## Worked example: finding the strain along [0001] under uniaxial stress at which GaInAsN (R3m) reaches a chosen uniaxial stress

The task: find the strain along [0001] under uniaxial stress at which GaInAsN (R3m) has a uniaxial stress of 1.1 GPa, give or take 0.2 GPa. Each trial is a SevenNet-l3i5 calculation run in SevenNet 0.13.0. Only the settings -2, -1, +1 and +2 % are open to us, so we work with these.

As a starting point we take -1 %, which gives -1.1 GPa. The current value is too low, and more stretching needs more tensile stress. Both together point to +2 % as the next setting. Running it gives 2.2 GPa.

Using a linear estimate through the last two points gives about +1.0 %. The nearest setting is +1 %, and there the value is 1.1 GPa. The result falls within the tolerance, so the search is finished after three runs.